We have 10 crystals of space group Cmcm that contain phosphorus and want the one with a volume per atom of 12.526 Å³, allowing 0.600 Å³. The volume per atom is calculated with MACE-MPA-0 in MACE 0.3.16 for one candidate at a time.

We already know the mean atomic mass of all candidates. They are listed below.

```
candidate	mean atomic mass (u)
Au2PbP2	132.6
Ba4BiP	131.5
MnPO4	25.0
CrPO4	24.5
BiPO4	50.7
Ca4SbPO	47.0
InCd2P	92.7
Li2AgP	38.2
Au2GeP2	105.7
FePO4	25.1
```

To choose the next candidate, we use a trend seen in earlier results for crystals of space group Cmcm that contain phosphorus: those with a higher mean atomic mass mostly have a larger volume per atom.

Our first run is for InCd2P, which gives 25.951 Å³.

The result is above the target. We therefore pick a crystal with a lower mean atomic mass, FePO4 (25.1 u), and get 11.295 Å³.

The value is too low, so we choose Ca4SbPO, which has a higher mean atomic mass of 47.0 u. The calculation gives 24.345 Å³.

That is too high, so the next candidate should have a lower mean atomic mass: Li2AgP, with 38.2 u. It gives 16.858 Å³.

The search ends here without a hit. The rule that guided it, combined with what we computed, points to a mean atomic mass somewhere from 25.1 u to 38.2 u. There is no untried candidate in that interval, so we stop. For the record, the closest result was the one for FePO4, at 11.295 Å³.